Goal: a density of states near the Fermi level of 0.254 states/eV per atom (within 0.005 states/eV per atom) for ReMo3S8 (Imm2), reached by changing the biaxial strain in the (010) plane. Calculations were done with vdW-DF2 in SIESTA. We did not relax the structures again. They had been relaxed earlier with r2SCAN+D3(BJ). The possible settings were -2, -1, 0, +1 and +2 %, and runs were restricted to these.

Starting at 0 %, we obtained 0.281 states/eV per atom. Too high. With only one point the direction was unclear, so we ran a second calculation at +2 %, which gave 0.346 states/eV per atom.

From a linear estimate through the last two runs, the target lay at about -0.8 %. We ran the nearest available setting, -1 %, and got 0.254 states/eV per atom. With that, the target was met and the search was closed.

All runs described above are listed below in the order in which they were made.

| strain (%) | DOS within 0.4 eV of the Fermi level (states/eV per atom) |
|---|---|
| 0 | 0.281 |
| 2 | 0.346 |
| -1 | 0.254 |